## Searching among films that contain boron for a crystal with a prescribed ionisation energy

Which of 9 films that contain boron has an ionisation energy of 5.401 eV, to within 0.070 eV? To answer this, the ionisation energy is calculated candidate by candidate with LAK, using VASP. The crystal structures were taken from an earlier relaxation with PBEsol. The starting point is the band gap of the candidates, taken from earlier calculations and given in the following table.

| candidate | crystal structure | film | band gap (eV) |
|---|---|---|---|
| LiBeBO3(010) | P-1 | 11.9 Å | 5.21 |
| B2PN(11-20) | R3m | 8.7 Å | 0.70 |
| B3BiSbAs(11-20) | P3m1 | 7.3 Å | 0.51 |
| BN(110) | zinc blende | 7.6 Å | 3.32 |
| AlBN2(11-20) | P3m1 | 8.6 Å | 3.05 |
| B3AsP2(110) | – | 10 Å, As at the surface | 0.95 |
| BP(110) | – | 10 Å, P at the surface | 0.95 |
| AlB2N3(110) | – | 8 Å, Al at the surface | 0.33 |
| AlB3PN3(010) | Cm | 7.0 Å | 1.29 |

Since earlier results for films that contain boron show a higher ionisation energy mostly accompanying a larger band gap, this relation serves as a guide in the search.

For B2PN(11-20), with which the search opens, the result is 5.010 eV.

This is too low, so the next candidate should have a larger band gap. We choose AlB3PN3(010), whose band gap is 1.29 eV, and obtain 5.208 eV.

Since the result lies below the target, we turn to a crystal with a larger band gap, namely AlBN2(11-20) at 3.05 eV. It gives 5.321 eV.

Because the last result is too low, we move to BN(110), whose band gap of 3.32 eV is larger. The calculation yields 6.864 eV.

In total, four runs were carried out, and the search ends without locating the wanted crystal. From the trend in the results and the guiding rule, its band gap ought to lie between 3.05 eV and 3.32 eV, but the remaining candidates all fall outside this window. The nearest value found belongs to AlBN2(11-20) and amounts to 5.321 eV.